Task: pick out, from 12 crystals that contain lead, one with a band gap of 1.065 eV (within 0.090 eV). The band gap comes from HSE06 runs in VASP 6.6.1, one crystal per run. Structural relaxation was done first, with PBE+D3(BJ), not with the method used for the values here.

We start from the mean atomic mass, which is known for all candidates:

```
candidate          mean atomic mass (u)
ZrPbN2 (P3m1)                        82
MnPbI4 (R-3m)                       128
SiPbP2 (R3m)                         74
HfPbN2 (P3m1)                       103
ZnPbI4 (R-3m)                       130
HgPbTeSe (P6_3mc)                   154
PbI2 (CdI2 type)                    154
SrPbAsI (Pmm2)                      124
CdPbI4 (R-3m)                       138
Al2GePbO6 (P-3m1)                    43
TiPbN2 (P3m1)                        71
ZnPbTe2 (P-6m2)                     132
```

Among crystals that contain lead, a higher mean atomic mass mostly goes with a larger band gap. We use this to choose the next candidate.

We begin with Al2GePbO6. It gives 0.000 eV.

Too low. The next candidate should have a higher mean atomic mass. We take ZrPbN2 (82 u), which gives 1.603 eV.

The last two results, joined by a straight line, point to a mean atomic mass of roughly 69 u. Next: TiPbN2 (71 u), result 1.018 eV.

That matches 1.065 eV. The search ends after three runs.